Solution sheet: pressure and the density of Ge4TeSe3 (R3m)

Task: find the pressure at which Ge4TeSe3 (R3m) has a density of 6.234 g/cm³, within 0.040 g/cm³. The runs use LDA in CP2K. Runs are possible only at 0, 2, 4 and 8 GPa.

The first run is at 0 GPa. It gives 5.978 g/cm³.

At this point the value is too low. The next setting follows from a known fact: pressure raises the density. So we take 4 GPa. This gives 6.410 g/cm³.

A straight line through the last two runs reaches the target at about 2.4 GPa. The nearest available setting is 2 GPa. It gives 6.209 g/cm³.

That is close enough. The search took three runs.

The runs are collected in the following table, in the order they were made.

```
pressure (GPa),density (g/cm³)
0,5.978
4,6.410
2,6.209
```